### Matching of a target energy above the bulk within a set of sheets that contain titanium

Calculations with MACE-MPA-0+D3(BJ) in MACE are used to find, among 13 sheets that contain titanium, a crystal whose energy above the bulk equals 0.327 J/m² to within 0.007 J/m². Only one candidate is calculated at a time.

Values of layer spacing from earlier calculations are given below for all candidates.

```
candidate       form  layer spacing (Å)
TiZnAs2S8   2 layers              5.951
ZrTiP2Cl2   3 layers              6.126
ZrHf2TiS8   2 layers              5.700
Ti2BrN2Cl   3 layers              8.081
TiNiCl6     2 layers              5.739
HfTiS4      2 layers              5.688
ZrTiN2Cl2   3 layers              8.081
TiSn2Se2S4  2 layers              5.581
TiSn2S6     2 layers              5.468
TiRhCl6     2 layers              5.985
Ti2CO2      3 layers              5.346
Hf2TiSe3S3  2 layers              5.841
TiS5        2 layers              6.542
```

Among sheets that contain titanium, earlier results indicate that the energy above the bulk is mostly lower where the layer spacing is larger. This trend was used in selecting candidates.

The calculation for TiS5, chosen as the first candidate, gives 0.369 J/m².

This result is too high, so a crystal with a larger layer spacing is taken next: Ti2BrN2Cl, with a layer spacing of 8.081 Å. It gives 0.331 J/m².

This crystal is thus the one sought, and no further candidates were calculated. In total, two runs were made.